### Tuning the band gap of Ge3N4 (P6_3/m) through the biaxial strain in the (11-20) plane

The aim is to find the biaxial strain in the (11-20) plane at which the band gap of Ge3N4 (P6_3/m) reaches 2.32 eV, within 0.02 eV. Calculations with r2SCAN in VASP 6.6.1 are used to answer this. At settings other than 0, +1, +2 and +3 %, no runs could be done.

The search begins at 0 %, and the result there is 2.61 eV. With the first run at the limit of the range and its value too high, only the settings on the far side were left to try. +2 % came next and gave 2.32 eV. With 2.32 eV at +2 %, the target is met after two runs.